## A chosen density sought among crystals that contain silver

Sought among 11 crystals that contain silver: a density of 13.32 g/cm³, within 0.40 g/cm³. Candidates are calculated one at a time with PBEsol in VASP 6.6.1. Already known mean atomic mass per candidate:

| candidate | mean atomic mass (u) |
|---|---|
| In3AgSb2Se2 (P-4m2) | 106.7 |
| In2Ag2Si (Cm) | 94.7 |
| AgPtRhBi (F-43m) | 153.7 |
| NiCu3Ag2Sn2 (Pm) | 87.8 |
| MnGaAgPt (F-43m) | 106.9 |
| AlGaAg2Te4 (Pc) | 102.9 |
| Ag2AuSb3 (Fmm2) | 129.7 |
| AgPt (P4/mmm) | 151.5 |
| Li2Cu2AgCl5 (C2/m) | 42.6 |
| Zn3Ag5 (Pm) | 91.9 |
| In2AgAu3 (C2/m) | 154.7 |

Among crystals that contain silver, those with a higher mean atomic mass have mostly had a higher density in earlier results, which guides the search.

Li2Cu2AgCl5 first. Its density comes out as 3.43 g/cm³. Below the target, so a higher mean atomic mass is tried next. Ag2AuSb3, at 129.7 u, gives 9.89 g/cm³. Since the result falls short, the next pick has a higher mean atomic mass: In2AgAu3 at 154.7 u, yielding 13.50 g/cm³. Close enough to 13.32 g/cm³, so this is the crystal sought.